This section records a search for the biaxial strain in the (001) plane that brings the in-plane stress of CoNiPdPt (Pm) to -1.57 GPa, with a tolerance of 0.10 GPa. All runs use EAM in LAMMPS. Calculations are available only at the following settings: -1, -0.5, +0.5 and +1 %.

At +1 %, the first run yields 1.25 GPa. Because more stretching needs more tensile stress, a value that is too high points the search towards -0.5 %, where the result is -0.74 GPa.

The last two runs, joined by a straight line, point to about -1.13 %. The nearest setting that can be used is -1 %, giving -1.53 GPa. This value is acceptable, being within the tolerance, and the search concludes with three runs in all.